Which of 12 crystals of space group R-3 has a transverse speed of sound of 2.978 km/s, within 0.060 km/s? I calculate the transverse speed of sound candidate by candidate with MACE-MPA-0 in MACE. From earlier calculations I already have the volume per atom for every candidate:

| candidate | volume per atom (Å³) |
|---|---|
| ScIn3O6 | 12.95 |
| CaLa2MnO6 | 13.43 |
| W6Mo | 15.97 |
| La4ZrSi2O12 | 12.01 |
| ZnPbCl6 | 26.20 |
| LaIrPb2O6 | 15.51 |
| GaInO3 | 11.54 |
| RbSn2As3O12 | 15.46 |
| La2MgSiO6 | 11.31 |
| InTlB2O6 | 11.42 |
| La4Hf3O12 | 13.78 |
| Hf8O13 | 14.31 |

Among crystals of space group R-3, a larger volume per atom has mostly gone with a lower transverse speed of sound in earlier results. I let this guide my choice.

1. The first candidate is GaInO3, which gives 3.272 km/s.
2. The last value is too high. I continue with La4Hf3O12, whose volume per atom of 13.78 Å³ is larger, and get 2.987 km/s.

This is the crystal sought. The search is complete.